This memo describes a search for the biaxial strain in the (001) plane at which SrCaTi2O6 (I-42m) has a mean nearest-neighbour distance of 2.0701 Å, within 0.0010 Å. Each run is a calculation with rigid-ion Morse in LAMMPS 22 Jul 2025. Runs are possible at -3.6, -2.4, -1.2 and 0 % and at no other setting.

Starting at 0 %, the calculation gives 2.0795 Å.

So far the result is too high. It is known that stretching a crystal usually moves its atoms apart, and this points to -1.2 % as the next setting. That run gives 2.0695 Å.

That is within the accepted range of the target, so the search finishes here.